Sought: which of 13 crystals of space group P3m1 has a volume per atom of 25.7 Å³, within 0.7 Å³. The volume per atom is calculated with vdW-DF-cx in VASP 6.6.1, one candidate at a time. The mean atomic mass of each candidate is already known and is listed below.

| candidate | mean atomic mass (u) |
|---|---|
| AlGaTlP3 | 65.67 |
| CoNi2Mo2Si4 | 53.40 |
| InAlN2 | 42.45 |
| Mo2SeS3 | 61.18 |
| WMoN2 | 76.95 |
| ZnPbS2 | 84.17 |
| In4TeSe2S | 97.11 |
| ZnPbTe2 | 131.94 |
| YGaN2 | 46.66 |
| NbVC | 51.95 |
| V2CoNi2Si4 | 43.39 |
| HfTiSi2C4 | 41.32 |
| AlWN2 | 59.71 |

Earlier results for crystals of space group P3m1 show that those with a higher mean atomic mass mostly have a larger volume per atom. This was used to guide the choice. For CoNi2Mo2Si4, taken first, the volume per atom is 13.9 Å³. Below target, so the next candidate has a higher mean atomic mass: ZnPbS2 at 84.17 u, giving 25.6 Å³. This crystal meets the target. The search was completed in two runs.